## A crystal with a given band gap among films with (11-20) faces that contain nitrogen

Target: a band gap of 0.57 eV, within 0.04 eV. Candidates: 11 films with (11-20) faces that contain nitrogen. Each is calculated with LDA in Quantum ESPRESSO 7.5, one at a time.

For each candidate, the mean nearest-neighbour distance from earlier calculations is shown in the table.

```json
[
  {"candidate": "GaInN2(11-20)", "crystal structure": "P3m1", "film": "8.3 Å", "mean nearest-neighbour distance (Å)": 1.9379},
  {"candidate": "Sc2Ga5In3N10(11-20)", "crystal structure": "–", "film": "8 Å, Sc at the surface", "mean nearest-neighbour distance (Å)": 1.9381},
  {"candidate": "ScGaN2(11-20)", "crystal structure": "R-3m", "film": "7.7 Å", "mean nearest-neighbour distance (Å)": 2.0481},
  {"candidate": "HfMoCN(11-20)", "crystal structure": "P3m1", "film": "4.4 Å", "mean nearest-neighbour distance (Å)": 2.0564},
  {"candidate": "Ti2CN(11-20)", "crystal structure": "R-3m", "film": "4.5 Å", "mean nearest-neighbour distance (Å)": 2.0524},
  {"candidate": "B2PN(11-20)", "crystal structure": "R3m", "film": "5.8 Å", "mean nearest-neighbour distance (Å)": 1.5628},
  {"candidate": "TiVCN(11-20)", "crystal structure": "R3m", "film": "8.8 Å", "mean nearest-neighbour distance (Å)": 1.9733},
  {"candidate": "TiWCN(11-20)", "crystal structure": "P3m1", "film": "5.7 Å", "mean nearest-neighbour distance (Å)": 2.0205},
  {"candidate": "YSc2AlN4(11-20)", "crystal structure": "R3m", "film": "7.9 Å", "mean nearest-neighbour distance (Å)": 2.0598},
  {"candidate": "ZrHfN2(11-20)", "crystal structure": "P-6m2", "film": "6.2 Å", "mean nearest-neighbour distance (Å)": 2.1143},
  {"candidate": "YScAlN3(11-20)", "crystal structure": "P3m1", "film": "9.5 Å", "mean nearest-neighbour distance (Å)": 2.0303}
]
```

The choice is guided by earlier results for films with (11-20) faces that contain nitrogen. In these, the band gap is mostly smaller where the mean nearest-neighbour distance is larger. First candidate: Sc2Ga5In3N10(11-20). Result: 1.46 eV. The value is above the target, so we pick a larger mean nearest-neighbour distance. ZrHfN2(11-20) has 2.1143 Å and gives 0.00 eV. From a straight line through the last two points, the target lies near a mean nearest-neighbour distance of 2.0455 Å. We take ScGaN2(11-20), at 2.0481 Å, and get 0.76 eV. A straight line through the last two results puts the target at a mean nearest-neighbour distance of about 2.0646 Å. Of those left, YSc2AlN4(11-20) is nearest, with 2.0598 Å. It gives 0.56 eV. With 0.56 eV, YSc2AlN4(11-20) meets the target of 0.57 eV. This took four runs.